Among 13 crystals that contain lanthanum, one is sought whose maximum zone-centre phonon frequency without LO shift equals 680.3 cm⁻¹ within 20.0 cm⁻¹. Each candidate is calculated in turn with SevenNet-l3i5 in SevenNet.

From earlier calculations, the volume per atom is known for every candidate. The values are shown below.

| candidate | structure | volume per atom (Å³) |
|---|---|---|
| RbLaSn2O6 | I-42m | 14.0 |
| La3ZrO | Pm-3m | 26.3 |
| CsLaIrO4 | I4mm | 15.5 |
| LaAl2BiO6 | R32 | 11.1 |
| LaScTiAlO6 | R3 | 11.7 |
| LaAl2B | P6_222 | 18.6 |
| Ca2LiLaTi4O12 | I4/mmm | 11.8 |
| LaAlAu | P6_3/mmc | 24.8 |
| La2CrFeO6 | P4/mmm | 12.2 |
| LaCo2C2 | I4/mmm | 12.5 |
| LaH2 | fluorite | 15.1 |
| KLaTiO4 | I4mm | 13.9 |
| LaScAlBiO6 | R3 | 13.6 |

In earlier results for crystals that contain lanthanum, those with a larger volume per atom mostly had a lower maximum zone-centre phonon frequency without LO shift. The search relies on this trend when choosing candidates.

1. The calculation for Ca2LiLaTi4O12, the first candidate, gives 838.5 cm⁻¹.
2. Because the last result is too high, the search moves to a crystal with a larger volume per atom, namely CsLaIrO4 (15.5 Å³). The result is 553.6 cm⁻¹.
3. The last two results, joined by a straight line, indicate a volume per atom of about 13.9 Å³. The next candidate is therefore KLaTiO4, whose volume per atom of 13.9 Å³ is closest, and the calculation gives 603.7 cm⁻¹.
4. This is too low, so the next candidate should have a smaller volume per atom: La2CrFeO6, with 12.2 Å³. It gives 692.4 cm⁻¹.

That result is within the tolerance, so this is the crystal that was sought.